Among 8 crystals of space group P6_3/m, a crystal with an elastic constant C13 of 97.55 GPa, to within 2.00 GPa, was sought. Candidates were calculated one after another with r2SCAN, using the unnamed code.

For each candidate, the volume per atom obtained in earlier calculations is listed in the table that follows.

| candidate | volume per atom (Å³) |
|---|---|
| Nb3Se4 | 22.045 |
| Ge3Sb4 | 33.908 |
| Ge3N4 | 12.328 |
| Si3N4 | 10.397 |
| Sr3GaN3 | 19.169 |
| Sn3N4 | 16.645 |
| Nb3S4 | 19.519 |
| Nb3Te4 | 26.484 |

The choice of candidates was guided by earlier results for crystals of space group P6_3/m, in which the elastic constant C13 was mostly lower where the volume per atom was larger.

Starting with Nb3Te4, the calculation gave 47.89 GPa. To raise the result, a candidate with a smaller volume per atom was selected, namely Ge3N4 (12.328 Å³). It gave 97.49 GPa. This result identified the crystal that had been sought, after two runs.